### A search among crystals that contain phosphorus for a given minimum direct gap

The question is which of 8 crystals that contain phosphorus has a minimum direct gap of 1.065 eV, within 0.060 eV. The minimum direct gap is calculated with RPBE in VASP, one candidate at a time. For each candidate the formation energy is known from earlier calculations and appears in the following table.

```
candidate    structure  formation energy (eV/atom)
InP        zinc blende                     −0.2350
GaP        zinc blende                     −0.4139
AlInAsP           P3m1                     −0.3380
GaBSbP            P3m1                     −0.0164
BaMg2P2          P-3m1                     −0.9230
AlP        zinc blende                     −0.6250
AlBSbP            P3m1                     −0.0796
Al5InP6           P31m                     −0.5515
```

Among crystals that contain phosphorus, a higher formation energy has mostly come with a smaller minimum direct gap in earlier results, which guides the selection.

The calculation for BaMg2P2, taken first, yields 1.852 eV.

Since the result is too high, AlP is taken next, with its higher formation energy of −0.6250 eV/atom. It gives 3.083 eV.

Contrary to the rule of thumb, AlP lies further from the target, which shows that the formation energy does not decide alone. The search continues. Since the result lies above the target, the next candidate should have a higher formation energy. The choice is GaBSbP (−0.0164 eV/atom), giving 0.751 eV.

A straight line through the two latest results suggests a formation energy near −0.0983 eV/atom. The remaining crystal closest to it is AlBSbP (−0.0796 eV/atom), with a result of 1.043 eV.

The result meets the target of 1.065 eV within the tolerance, so this is the crystal sought.